For PbSe (rock salt), the share of Pb replaced by Mg giving a shear modulus of 21.4 GPa within 1.0 GPa is located with PET-OMAD-S calculations in UPET 0.3.1. Results can be obtained at 0, 25, 75 and 100 % and at no intermediate or additional settings.

The first run, at 100 %, gives 42.3 GPa. With the end of the range already tried and found too high, the remaining settings all lay on one side. Of these, 25 % was chosen next. It gave 25.6 GPa.

From a straight line through the last two results, the target is expected at about 6 %. The run at 0 %, the nearest possible, gives 21.6 GPa. With this, 21.4 GPa is matched within the tolerance after three runs, and the search is closed.